For Li2TaNbO6 (R-3), the strain along [0001] under uniaxial stress is sought at which a band gap of 2.551 eV is obtained, with a tolerance of 0.007 eV. All runs were carried out with PBE in SIESTA. The settings accessible to the calculations are restricted to 0, +1.5, +3 and +4.5 %.

The initial run is performed at 0 % and gives 2.700 eV. Since the value at the extreme setting used first was too high, the search was continued on the only remaining side, with +3 %. A value of 2.611 eV was obtained. The straight line through the two latest values crosses the target at roughly +5.0 %. Accordingly, +4.5 % is chosen as the nearest available setting, and 2.555 eV is obtained. Since the deviation from 2.551 eV is within the tolerance, this setting was accepted and the search was terminated after three runs.